Tuning the volume per atom of AlAgO2 (P6_3/mmc): a search over strain along [0001] under uniaxial stress

To find the strain along [0001] under uniaxial stress giving AlAgO2 (P6_3/mmc) a volume per atom of 10.927 Å³ (tolerance 0.010 Å³), a series of LDA calculations was carried out in SIESTA 5.4.2. Results can only be obtained for 0, +1, +2 and +3 %.

The search begins at +2 %, which gives 10.848 Å³.

At this stage the result is too low. It is known that stretching a crystal usually gives it more volume, so the search moved to +3 %, which gave 10.923 Å³.

That is close enough to the target of 10.927 Å³, and the search stops after two runs.